Which biaxial strain in the (010) plane gives Ga2O3 (C2/m) a density of 5.58 g/cm³, to a tolerance of 0.01 g/cm³? Runs with PET-OMat-S in UPET settle the question. Calculations are available at the following settings only: 0, +0.5, +1 and +1.5 %.

The initial run is made at 0 % and gives 5.66 g/cm³.

It is known that stretching a crystal usually lowers its density. With the current value too high, the appropriate next setting is therefore +0.5 %, giving 5.62 g/cm³.

Drawing a straight line through the two latest results gives roughly +1.00 %. The run is made at +1 %, the nearest available, and returns 5.58 g/cm³.

That result lies within the tolerance, and the search is complete.